This search concerns AlIn5As2P4 (P3m1): which biaxial strain in the (0001) plane gives a density of 4.86 g/cm³, within 0.01 g/cm³? Each run is an r2SCAN calculation in VASP. Only the settings -3, -2, -1 and 0 % are available, so the search is limited to these values.

The first run, at 0 %, gives 4.71 g/cm³. The current value is too low. From physics, stretching a crystal usually lowers its density. That points us to −1 %, and the run gives 4.78 g/cm³. From the last two runs, a linear estimate points to −2.1 %. Rounding to the nearest available setting, we run at −2 % and obtain 4.86 g/cm³. The value lies within the tolerance of the target, so no further runs are needed.